Our aim was to identify, among 11 crystals of space group I4/mcm that contain oxygen, a crystal with a volume per atom of 11.6 Å³ to within 0.1 Å³. Each candidate's volume per atom was calculated in turn with PET-MAD-S 1.6 in UPET.

The table below gives the mean atomic mass of each candidate, which was known before the search began.

```
candidate,mean atomic mass (u)
SnPbO3,74.78
SrMoO3,46.31
SrTiO3,36.70
CaMoO3,36.80
PbTiO3,60.61
SrZrO3,45.37
SrTaNO2,62.91
LaAlO3,42.78
SrSnO3,50.87
CaTiO3,27.19
SrHfO3,62.82
```

Among crystals of space group I4/mcm that contain oxygen, a higher mean atomic mass has generally gone together with a larger volume per atom in earlier results, so the search was steered accordingly.

1. Our starting point was SrHfO3, for which the calculation gave 13.7 Å³.
2. This is too high, so we turned next to a crystal with a lower mean atomic mass, namely SrTiO3, whose mean atomic mass is 36.70 u. It gave 11.9 Å³.
3. With the value above the target, we moved to CaTiO3, whose mean atomic mass of 27.19 u is lower, and found 11.2 Å³.

After three runs, the search closes without finding the crystal it was looking for. The rule behind the search, applied to the results so far, calls for a mean atomic mass between 27.19 u and 36.70 u, but no candidate that remains untried lies within those bounds. Of the crystals computed, SrTiO3 came closest, with 11.9 Å³.